Aim of this series: the biaxial strain in its plane giving BiSb3Te6 (single layer) a film height of 7.43 Å within 0.01 Å, found from runs with PBE+D3(BJ) in CP2K. Only the settings 0, +0.5, +1 and +1.5 % were available for runs.

A first calculation at +0.5 % gave 7.47 Å. Too high. With only one point the direction was not known, so a second run followed at 0 %, giving 7.51 Å. A linear estimate placed the target at about +1.00 %. The run was made at +1 % instead, as the nearest possible setting, and gave 7.44 Å. The result lay within the tolerance, so the search stopped there.